Search over strain along [001] under uniaxial stress for a target uniaxial stress of TaPb2AsO6 (Amm2)

To find the strain along [001] under uniaxial stress giving TaPb2AsO6 (Amm2) a uniaxial stress of 0.581 GPa (tolerance 0.100 GPa), a series of PBEsol calculations was run in VASP. Permitted settings for the runs: -2, -1, +1 and +2 %.

The first run, at +2 %, gives 1.130 GPa.

So far the value is too high. It is known that more stretching needs more tensile stress. The next setting is therefore +1 %, which gives 0.599 GPa.

This meets the target of 0.581 GPa within the tolerance, and the search stops here.